# Search over strain along [110] under uniaxial stress for a wanted density of GeSn (I-4m2)

For GeSn (I-4m2), the strain along [110] under uniaxial stress was sought at which the density equals 7.082 g/cm³, within 0.005 g/cm³. The answer was obtained from PBEsol calculations in VASP. The answer has to be looked for among -1, 0, +1 and +2 %, since runs are possible at these settings only.

At 0 %, the first run gave 7.045 g/cm³. The run so far gave a value that is too low, and stretching a crystal usually lowers its density. This points towards -1 %, which was run next and gave 7.079 g/cm³. The tolerance is met by this value, so the search was concluded.